Which of the crystals of three elements has the wanted minimum direct gap

This entry searches 16 crystals of three elements for one with a minimum direct gap of 2.44 eV, allowing 0.20 eV. I calculate candidates in turn with LAK, using VASP 6.6.1. Earlier calculations already give the formation energy for every candidate. These values are collected in the following table.

| candidate | formation energy (eV/atom) |
|---|---|
| TiSiO4 (P-42_1m) | -3.0377 |
| Sr3Si2Sb4 (C2/c) | -0.6357 |
| Cs2NaCl3 (P-3m1) | -2.2037 |
| ZnSiP2 (P-4m2) | -0.3772 |
| SrZrO3 (R3m) | -3.6149 |
| Ga3In2As5 (Imm2) | -0.4555 |
| Na2PdO6 (R-3) | -0.7623 |
| InBP2 (R3m) | 0.0662 |
| ScGaN2 (P3m1) | -1.2017 |
| CdPb5Te6 (C2/m) | -0.4754 |
| MgGeP2 (I-42d) | -0.4169 |
| BaZrO3 (cubic perovskite) | -3.6673 |
| SrHfSe3 (cubic perovskite) | -1.5598 |
| Ca3SeO2 (P-3m1) | -2.7096 |
| ScAl3N4 (Cm) | -1.5874 |
| MgCdS2 (P4/mmm) | -1.1854 |

For crystals of three elements, those whose formation energy is higher have mostly had a minimum direct gap that is smaller, according to earlier results. That guides which candidate comes next.

I start with Ga3In2As5, which gives 0.50 eV.

The value falls short, so I move to Cs2NaCl3, where the formation energy is lower (-2.2037 eV/atom). It gives 5.17 eV.

A straight line through the last two results puts the target at a formation energy of about -1.1817 eV/atom. Of those left, MgCdS2 comes nearest (-1.1854 eV/atom). It gives 2.36 eV.

That matches the target of 2.44 eV, and the search stops after three runs.